I want to find, among 10 films that contain aluminium, one with an ionisation energy of 6.40 eV within 0.05 eV. Each candidate is calculated separately with PBE0@PBE in GPAW 26.7.0. I took the crystal structures from earlier relaxations with r2SCAN.

Earlier calculations give the band gap of each candidate, as listed below.

\begin{tabular}{lrrr}
\hline
candidate & crystal structure & film & band gap (eV) \\
\hline
Al4As3P(010) & Cm & 4.0 Å & 3.52 \\
AlAs(110) & zinc blende & 6.0 Å & 1.64 \\
Al2Se3(010) & Cc & 13.4 Å & 3.60 \\
Al4GaSb5(010) & Imm2 & 10.9 Å & 1.82 \\
AlIn2AsP2(010) & Cm & 10.3 Å & 2.35 \\
Al2InBP4(11-20) & P3m1 & 5.6 Å & 1.76 \\
Al2O3(11-20) & R3m & 10.6 Å & 5.93 \\
Al2BAsP2(100) & Imm2 & 7.3 Å & 2.41 \\
AlGaIn4N6(010) & Cm & 15.3 Å & 2.29 \\
AlGaInAs3(010) & Imm2 & 4.1 Å & 2.82 \\
\hline
\end{tabular}

Among films that contain aluminium, a larger band gap has mostly gone with a higher ionisation energy in earlier results, and this guides my choice.

1. First I calculate AlGaIn4N6(010): 6.32 eV.
2. Since that falls short, I pick Al2BAsP2(100), with the larger band gap of 2.41 eV. Its result is 6.38 eV.

The result is within the tolerance, so this is the crystal I wanted.